Which pressure gives GaN (wurtzite) a maximum zone-centre phonon frequency without LO shift of 678.15 cm⁻¹, within 2.00 cm⁻¹? Calculations with PBE in VASP 6.6.1 settle this. We pick the answer from 0, 2.5, 5, 7.5 and 10 GPa, because those are the only settings we can run.

We start at 0 GPa and get 653.51 cm⁻¹.

Our first run sits at an extreme setting, and its value comes out too low. Only settings on one side remain, so we try 2.5 GPa next, which gives 665.57 cm⁻¹.

The linear estimate from the last two runs points to about 5.1 GPa, so we run the nearest setting, 5 GPa, and get 677.13 cm⁻¹.

With this result inside the tolerance, the search is complete.